## Finding the pressure that gives Al2Ga5SbAs6 (R3m) the lattice parameter a we want

We run VASP 6.6.1 with PBEsol on Al2Ga5SbAs6 (R3m) and change the pressure until the lattice parameter a lands on 3.98 Å, within 0.01 Å. Here the calculations cover 0, 2, 4, 6 and 8 GPa and no other settings.

Running first at 6 GPa, we get 3.95 Å.

Right now we are too low. Here the physics helps: pressure usually shortens the lattice parameters. That points us to 4 GPa, which gives 3.98 Å.

Close enough: the result sits within the tolerance, so the search ends here.